## Selecting one of the crystals of the Cu3Au type that contain ruthenium by longitudinal speed of sound

I looked among 8 crystals of the Cu3Au type that contain ruthenium for a longitudinal speed of sound of 5.41 km/s, within 0.04 km/s. The longitudinal speed of sound was calculated for one candidate after another, with r2SCAN in VASP.

Values of the volume per atom from earlier calculations are available for all candidates. They are listed here.

```
candidate  volume per atom (Å³)
Pd3Ru                     14.56
GaRu3                     13.78
TaRu3                     14.57
Ni3Ru                     11.28
Pt3Ru                     14.87
PtRu3                     13.97
Ru3Sb                     15.10
VRu3                      13.51
```

For crystals of the Cu3Au type that contain ruthenium, earlier results indicate that a larger volume per atom mostly goes with a smaller value of longitudinal speed of sound, and I chose the candidates with this in mind.

1. For the first candidate, PtRu3, the longitudinal speed of sound is 6.33 km/s.
2. Since the result is too high, the next candidate has a larger volume per atom. I chose Ru3Sb (15.10 Å³), which gives 5.44 km/s.

I therefore take this crystal as the answer to the search, after two runs in total.